### Search over biaxial strain in the (001) plane for a wanted strain normal to the plane in ZnO (P4/mmm)

Goal: the biaxial strain in the (001) plane at which ZnO (P4/mmm) has a strain normal to the plane of 0.17 %, within 0.03 %. Calculations with rVV10 in the unnamed plane-wave code. Settings other than -2.4, -1.2, +1.2 and +2.4 % cannot be run.

The first setting, -1.2 %, gives -0.15 %. The result is too low. To find the direction, a run at +1.2 % follows: 0.16 %. This lies within tolerance. No further runs are needed.